The question here is which of 13 crystals of space group P3m1 that contain sulfur has a minimum direct gap of 0.754 eV, within 0.080 eV. The minimum direct gap is calculated one candidate at a time with r2SCAN+D4 in VASP 6.6.1.

The table below gives the volume per atom of the candidates, as obtained in earlier calculations.

```
candidate,volume per atom (Å³)
GaTlS2,24.31
Al4Te2SeS,27.36
In2Se2S,24.95
Al4Se3S,24.28
MgCd2S3,24.24
Cd2SeS,26.85
Cd6TeSe3S2,28.38
Cd2HgS3,25.42
In4TeSeS2,29.68
Ga4Se3S,23.83
GaIn3S4,25.27
Ga4TeSeS2,24.47
MgZn3S4,20.09
```

Among crystals of space group P3m1 that contain sulfur, a larger volume per atom has mostly gone together with a smaller minimum direct gap in earlier results. The search uses this as a guide.

The search begins with Ga4TeSeS2. Its calculated minimum direct gap is 0.867 eV. This is too high, so a crystal with a larger volume per atom is next: In2Se2S, whose volume per atom is 24.95 Å³. It gives 0.955 eV. Against expectation, the result for In2Se2S is further off. The volume per atom is only a rough guide, and the search proceeds. To bring the value down, we go to a larger volume per atom. The candidate Cd2HgS3, at 25.42 Å³, gives 0.766 eV. Since this is within the tolerance of the target, no further crystals need to be examined.